The task is to find the pressure at which NbWMo2S8 (Cm) has a lattice parameter b of 3.1497 Å. A deviation of 0.0040 Å is allowed. Each run is a calculation with GFN1-xTB, done in tblite 0.8.0. A calculation is possible at 0, 1.5, 3, 4.5 and 6 GPa, but at no other setting.

Start with 0 GPa. The calculation returns 3.2251 Å. We have a value that is too high. It is known that pressure usually shortens the lattice parameters. This points to 3 GPa as the next setting. That run gives 3.1840 Å.

Draw a straight line through the last two results. It meets the target near 5.5 GPa. We run at 6 GPa, the closest setting. The result is 3.1485 Å. The target of 3.1497 Å is reached within the tolerance. The search ends after three runs.

We now collect the runs in one table. They appear in the order in which they were made.

| pressure (GPa) | b (Å) |
|---|---|
| 0 | 3.2251 |
| 3 | 3.1840 |
| 6 | 3.1485 |